**Finding a crystal with a given transverse speed of sound among crystals of space group Cc that contain sulfur**

Calculations with PET-OMAD-S in UPET 0.3.1 are used to search 13 crystals of space group Cc that contain sulfur. The target is a transverse speed of sound of 2.26 km/s, with a tolerance of 0.05 km/s. One candidate is calculated at a time.

Earlier calculations give the mean nearest-neighbour distance for every candidate. The following table lists them.

```
candidate    mean nearest-neighbour distance (Å)
In2S3                                     2.4586
AgHgPS3                                   2.2477
Ga2S3                                     2.2491
Al2S3                                     2.2264
SiS2                                      2.1370
Ga2TeSeS                                  2.3850
AlGaTeS2                                  2.3394
Ag2HgSnTe3S                               2.5988
Cu2HgPbSeS3                               2.3501
GaCuSeS                                   2.3001
GaInS3                                    2.2909
AlInS3                                    2.2735
Zn4Te3S                                   2.4773
```

Among crystals of space group Cc that contain sulfur, a larger mean nearest-neighbour distance mostly goes with a lower transverse speed of sound. We use this to guide the search.

The first candidate is Zn4Te3S. Its transverse speed of sound comes out as 2.12 km/s.

Too low. We move to a smaller mean nearest-neighbour distance and select In2S3, with 2.4586 Å. There the value is 1.71 km/s.

Contrary to the guide, In2S3 took us further from the target. Evidently the mean nearest-neighbour distance does not decide everything. We go on. We are below the target. The next crystal, AlGaTeS2, has a smaller mean nearest-neighbour distance (2.3394 Å) and gives 2.27 km/s.

With this result the target is met. The search ends here.